Calculations with PBEsol in VASP were used to find at which biaxial strain in the (001) plane the density of ZrNbW2N4 (Pmm2) came to 12.170 g/cm³, within 0.020 g/cm³. The runs were restricted to the following settings: -1.5, -1, -0.5 and 0 %.

The search began at 0 %, where the calculation gave 12.048 g/cm³.

−0.5 % was tried next and gave 12.126 g/cm³. It had been chosen because the value was too low and because stretching a crystal usually lowers its density.

A straight line through the last two runs reached the target at about −0.78 %. The nearest available setting, −1 %, gave 12.204 g/cm³.

−1 % and −0.5 % were neighbouring settings, and the target of 12.170 g/cm³ lay between their results, but neither result was within the tolerance. The closer one came from −1 %, with 12.204 g/cm³. A straight line between the two results reached 12.170 g/cm³ at about −0.78 %.